The aim here is to find the thickness of a film with (010) faces at which the minimum direct gap of ZnCdTe2 (Cm) comes to 1.91 eV, within 0.03 eV. Each step is an r2SCAN calculation run in the unnamed plane-wave code. Since calculations could be done at 4.4, 6.6, 8.8 and 11.1 Å only, the question must be answered among these values.

Starting at 4.4 Å, we find 2.57 eV. Too high at the outermost setting: the remaining candidates all lie on one side. Moving to 6.6 Å, we obtain 2.06 eV. Still short of the target, we push on to 8.8 Å, where the result is 2.04 eV. Moving in the same direction again, to 11.1 Å, gives 1.92 eV. Since this is within the tolerance of the target value, the search is complete after four runs.